## Dependence of the density of TaCo3 (R-3m) on the pressure

The question is at which pressure the density of TaCo3 (R-3m) reaches 12.369 g/cm³, within 0.040 g/cm³. Calculations with EAM in LAMMPS provide the answer. Only the settings 0, 5, 10 and 15 GPa can be examined, as the runs are restricted to these values.

The first calculation, at 0 GPa, gives 12.115 g/cm³.

It is known that pressure raises the density. As the result so far was too low, the search continued with 10 GPa, yielding 12.626 g/cm³.

Drawing a straight line through the last two points suggests a setting of about 5.0 GPa. The calculation at 5 GPa, the nearest possible value, gives 12.376 g/cm³.

This lies within the tolerance, and the search ended there.